We are looking for a crystal with a band gap of 3.991 eV, give or take 0.200 eV, among 12 crystals of 5 elements. Each candidate is calculated in turn with r2SCAN, using VASP. The geometries used here come from an earlier relaxation with PBEsol.

Below, for each candidate, is its mean atomic mass, which is known beforehand.

```
candidate      structure  mean atomic mass (u)
K2Li8TaNbO10          P1                  25.8
Sr6Li2SbAsO12        R-3                  42.2
Ba2Sc4ZrHfO12         Pm                  45.8
Li4Ti2SiSnO10      P-4m2                  23.9
BaNaTiBiO6         F-43m                  51.3
Y2Al4GaInN8         C2/m                  36.4
Y2Fe2Ni6CuPt       P-6m2                  75.0
SrCaZrRuO6          Pmmm                  41.6
Cu4Hg2GeSnO8        Amm2                  60.9
YScAl2In2N6         P3m1                  41.8
BaLi2MgP2O8          P-3                  26.1
SrTiSnPbO6          Pmmm                  55.7
```

The choice is steered by earlier results for crystals of 5 elements, in which mean atomic mass and band gap mostly move in opposite directions, a higher mean atomic mass going with a smaller band gap. First up is BaLi2MgP2O8, which gives 6.777 eV. Too high. Moving to a higher mean atomic mass, we try Ba2Sc4ZrHfO12 (45.8 u), which gives 3.904 eV. Ba2Sc4ZrHfO12 meets the target with 3.904 eV, after two runs in all.